### Setting the minimum direct gap of V2MoO8 (Cmm2) by biaxial strain in the (001) plane

For V2MoO8 (Cmm2), the biaxial strain in the (001) plane is varied until the minimum direct gap lies within 0.010 eV of 1.797 eV. The minimum direct gap at each setting is calculated with r2SCAN in the unnamed plane-wave code. Runs are available only at -1, 0, +1 and +2 %.

The first run, at 0 %, gives 1.718 eV. The value falls short of the target. With a single point the direction is unknown, so the next run is at +1 %, giving 1.606 eV. From the last two runs, a straight line places the target at roughly -0.7 %, so the nearest available setting, -1 %, is run next and gives 1.790 eV. The value falls inside the tolerance, and the search ends here.

The runs described above are summarized below in chronological order.

| strain (%) | minimum direct gap (eV) |
|---|---|
| 0 | 1.718 |
| 1 | 1.606 |
| -1 | 1.790 |